This example shows how to search 15 crystals of space group Cm that contain sulfur for a minimum direct gap of 0.777 eV, to within 0.090 eV, by calculating the minimum direct gap of one candidate at a time with HSE06@PBE in GPAW. These calculations start from crystal structures that had been relaxed with another method, namely PBE.

Before we start, here is the mean atomic mass of each candidate, which is known in advance.

| candidate | mean atomic mass (u) |
|---|---|
| ZnCd3Se2S2 | 78.08 |
| Mg3Hg3Se5S | 91.80 |
| Lu4S3O3 | 84.41 |
| Be3HgS4 | 44.48 |
| In8TeSeS6 | 82.34 |
| GeSnSb4S8 | 66.78 |
| BiSb3Te4S2 | 114.88 |
| ZnBe3TeSe2S | 51.25 |
| Ge2TeS | 76.23 |
| Zn4TeSeS2 | 66.53 |
| CaSiGe2S5 | 41.52 |
| Zn3Be3Se2S4 | 42.45 |
| ZnCd3S4 | 66.36 |
| KNaPt4Se3S3 | 97.96 |
| Ge4SnTe4S | 95.17 |

Earlier results for crystals of space group Cm that contain sulfur show that those with a higher mean atomic mass mostly have a smaller minimum direct gap. We use this to guide our choice.

We begin with Ge2TeS, which gives a minimum direct gap of 1.080 eV.

We are above the target, so we go to In8TeSeS6, whose mean atomic mass is higher at 82.34 u. This gives 2.103 eV.

For In8TeSeS6, the result moved away from the target, not towards it. The mean atomic mass clearly does not tell the whole story, so the search goes on. Since the value is too high, we look for a higher mean atomic mass. BiSb3Te4S2 has 114.88 u, and its result is 0.687 eV.

This lies within the tolerance, so we have found our crystal after three runs.